Finding a crystal with a given ionisation energy among films that contain indium

Among 11 films that contain indium, which one has an ionisation energy close to 4.49 eV? We accept anything within 0.04 eV. Each run is a PBE calculation in SIESTA.

The table below lists the band gap for each candidate. These values come from earlier calculations.

| candidate | crystal structure | film | band gap (eV) |
|---|---|---|---|
| InGaZnO4(11-20) | R3m | 6.7 Å | 1.6 |
| Cs2ScInF6(110) | Fm-3m | 13.4 Å | 4.0 |
| InCl(001) | – | 9 Å, In at the surface | 2.0 |
| AlInSe3(10-10) | R32 | 7.8 Å | 1.0 |
| In5Sb4As(100) | I-4m2 | 7.0 Å | 0.3 |
| Ga3In2As5(100) | Imm2 | 6.3 Å | 0.5 |
| Cs6InAs3(010) | P2_1/m | 6.5 Å | 0.6 |
| Al2GaIn2Sb5(11-20) | R3m | 9.0 Å | 0.9 |
| In2TeC(11-20) | R3m | 8.0 Å | 0.7 |
| InSb(110) | zinc blende | 9.4 Å | 0.8 |
| GaInSbAs(11-20) | P3m1 | 4.4 Å | 1.5 |

Here is a rule of thumb for films that contain indium. When the band gap is larger, the ionisation energy is mostly higher, too. Earlier results support this, and we use it to choose. The search begins with AlInSe3(10-10). Its ionisation energy is 5.50 eV. That is too high. So we want a crystal whose band gap is smaller. We take In5Sb4As(100), with a band gap of 0.3 eV. It gives 4.50 eV. This meets 4.49 eV within the tolerance. So the search has found its crystal.